Which of these 10 crystals of space group R3m reaches a volume per atom of 32.74 Å³ (within 0.90 Å³)? We check one candidate after another with r2SCAN calculations in VASP. For each candidate the mean atomic mass is already available:

| candidate | mean atomic mass (u) |
|---|---|
| TiTaSiC | 67 |
| ZrHf2PC | 98 |
| Cd5Te3Se2 | 110 |
| AgSbTeSe | 109 |
| AlCdAsSe | 73 |
| PtGeTeS | 107 |
| TiWCN | 64 |
| ZnAl3GaCdO8 | 33 |
| Ge5Sn2C | 77 |
| LiInTe2 | 94 |

For crystals of space group R3m, earlier results suggest that the mean atomic mass and the volume per atom tend to rise together: a higher mean atomic mass mostly means a larger volume per atom. That guides which candidate to try.

1. Our first calculation is for AlCdAsSe. The result is 25.41 Å³.
2. The result is below the target, so we move to a higher mean atomic mass and try LiInTe2, at 94 u. It gives 33.07 Å³.

This crystal meets the target of 32.74 Å³ within the tolerance, and the search ends.